Runs with SevenNet-l3i5+D3(BJ) in SevenNet 0.13.0 are used to pin down the share of As replaced by P at which the lattice parameter a of AlInSbAs (R3m) equals 4.310 Å, to within 0.004 Å. We can run at 0, 25, 50, 75 and 100 % and at no other settings.

A first calculation at 25 % comes out at 4.332 Å. As the value is too high and a single run gives no direction, the next run is at 0 %. It comes out at 4.352 Å.

Drawing a straight line through the last two points puts the target near 52 %. We run the nearest available setting, 50 %, and get 4.312 Å. Inside the tolerance, so no further runs are needed. Three runs in all.